At which strain along [11-20] under uniaxial stress does the minimum direct gap of ScAlN2 (P3m1) reach 4.35 eV, within 0.02 eV? I answer this with G0W0@PBE calculations in VASP. Before these calculations, all structures were relaxed with PBE. Runs are available at 0, +1.2, +2.4 and +3.6 % and at no other settings.

At 0 %, the result is 4.47 eV. My first run used the setting at one end of the range, and its result came out too high. That leaves only settings on one side, so I ran +1.2 % next, which gives 4.36 eV. That is within the tolerance, so the search ends here.